The task is to find which of 13 crystals that contain cobalt has a maximum zone-centre phonon frequency without LO shift of 289.14 cm⁻¹, to within 10.00 cm⁻¹. The maximum zone-centre phonon frequency without LO shift is calculated for one candidate at a time with MACE-MPA-0 in MACE. Earlier calculations give the following values of mean nearest-neighbour distance for the candidates.

| candidate | mean nearest-neighbour distance (Å) |
|---|---|
| CoPt (CsCl type) | 2.612 |
| Y2CoO4 (I4/mmm) | 2.040 |
| CoNiSn2 (P6/mmm) | 2.617 |
| CoMoSi4 (R-3m) | 2.332 |
| Fe3CoNi5Pd3 (Pmm2) | 2.559 |
| TiNb3Co8 (P-4m2) | 2.508 |
| Ti7CoCu8 (Pmm2) | 2.555 |
| Co6NiRu (Pmm2) | 2.470 |
| CoPtIr2Si4 (Pm) | 2.377 |
| CdCo (P6/mmm) | 2.628 |
| TaCo6W (Fm-3m) | 2.564 |
| CoRuSn4 (P4/mmm) | 2.693 |
| Co3Ni (P2/m) | 2.465 |

In crystals that contain cobalt, earlier calculations show the maximum zone-centre phonon frequency without LO shift tending to be lower when the mean nearest-neighbour distance is larger. Candidates are chosen with this in mind. The first candidate is Fe3CoNi5Pd3, with a maximum zone-centre phonon frequency without LO shift of 244.28 cm⁻¹. Next comes TiNb3Co8, chosen for its smaller mean nearest-neighbour distance of 2.508 Å because the last result was too low, and it yields 331.18 cm⁻¹. The last two results, joined by a straight line, point to a mean nearest-neighbour distance of about 2.533 Å. Ti7CoCu8, with 2.555 Å, is the closest remaining candidate and gives 292.02 cm⁻¹. This is the crystal sought, and the search ends after three runs.